Calculations with SevenNet-0 in SevenNet 0.13.0 show at which biaxial strain in the (110) plane the mean nearest-neighbour distance of In4SbAs2P (P-42m) comes to 2.651 Å, within 0.002 Å. The calculations can be done at -3, -2, -1 and 0 % only.

We start at 0 %. The result is 2.661 Å. A value that is too high calls for a change of setting. Since stretching a crystal usually moves its atoms apart, the change went toward -2 %. This gave 2.640 Å. The last two runs define a straight line. It meets the target near -1.0 %. The nearest setting we can use is -1 %, which gives 2.650 Å. The value falls within the tolerance. The search took three runs in all.